Adjusting thickness of a film with (110) faces to reach a target density of states near the Fermi level in Al2CoRu (P4/mmm)

The task is to find the thickness of a film with (110) faces that brings the density of states near the Fermi level of Al2CoRu (P4/mmm) to 0.92 states/eV per atom within 0.03 states/eV per atom. To this end, calculations were performed with PBEsol in Quantum ESPRESSO 7.5. Runs are possible at 4.1, 6.2, 8.2 and 10.3 Å and at no other settings.

The initial run was made at 10.3 Å and produced 0.80 states/eV per atom.

The starting setting was the most extreme one available. Its value fell short of the target. Settings on the far side do not exist, so the search moved the other way. With 8.2 Å, the value is 0.94 states/eV per atom. The result is within the tolerance, so no further runs are required.